Which of 13 crystals that contain aluminium has a maximum zone-centre phonon frequency without LO shift of 583 cm⁻¹, within 20 cm⁻¹? The maximum zone-centre phonon frequency without LO shift is calculated with PET-OMat-S in UPET 0.3.1, one candidate at a time. Earlier calculations give the mean nearest-neighbour distance for each candidate. The values are listed below.

```
candidate   structure  mean nearest-neighbour distance (Å)
Al5Ag            P2/m                                2.842
TiNbAl2Co4       R-3m                                2.535
La2AlFeO6         R-3                                2.032
Sc4AlBN6         P3m1                                1.927
Mn6AlBSb          P-6                                2.303
SrCaTaAlO6      F-43m                                2.090
ScAl4GaN6          Cm                                1.920
LiAlS2           P3m1                                2.243
AlGa2PN2         P3m1                                2.005
ScAl2GaN4        P4mm                                2.021
La2MnAlO6         R-3                                2.037
AlGa4As5          I-4                                2.486
ZnAl3Ni4       P4/mmm                                2.486
```

For crystals that contain aluminium, mean nearest-neighbour distance and maximum zone-centre phonon frequency without LO shift mostly move in opposite directions in earlier results. A larger mean nearest-neighbour distance thus points to a lower maximum zone-centre phonon frequency without LO shift. This rule is limited to crystals that contain aluminium.

We start with SrCaTaAlO6, which gives 860 cm⁻¹. This is too high. The next candidate should have a larger mean nearest-neighbour distance. AlGa4As5, at 2.486 Å, gives 334 cm⁻¹. Drawing a straight line through the last two points gives a mean nearest-neighbour distance near 2.299 Å. Mn6AlBSb, at 2.303 Å, is the nearest remaining choice. It yields 581 cm⁻¹. This crystal is the one we were looking for. The search ends after three runs.